## Selecting from crystals of space group Immm that contain nitrogen by volume per atom

Using MACE with MACE-MPA-0, the workflow calculates the volume per atom of 13 crystals of space group Immm that contain nitrogen one by one until it finds a value of 10.18 Å³, within 0.20 Å³. The table below gives the mean atomic mass of each candidate, which is available before the search begins.

\begin{tabular}{lr}
\hline
candidate & mean atomic mass (u) \\
\hline
TiNb2N3 & 45.9 \\
YAl2N3 & 30.8 \\
YGa2N3 & 45.1 \\
Zr2TiN3 & 45.4 \\
La3Sn2N3O4 & 63.3 \\
Ti2CrN3 & 31.6 \\
YIn2N3 & 60.1 \\
HfTi4N5 & 44.0 \\
La3Ti2N3O4 & 51.5 \\
Zr3V2N5 & 44.6 \\
ZrV4N5 & 36.5 \\
ZrTi4N5 & 35.3 \\
Y2ScIn2N5 & 52.2 \\
\hline
\end{tabular}

Since, among crystals of space group Immm that contain nitrogen, the volume per atom has mostly been larger where the mean atomic mass is higher, the workflow takes this into account when choosing the next candidate. The first calculation, for ZrV4N5, yields 9.46 Å³. With the last result too low, HfTi4N5 is chosen next for its higher mean atomic mass of 44.0 u. Its calculation gives 10.06 Å³. This crystal satisfies the target within the tolerance, which ends the search after two runs.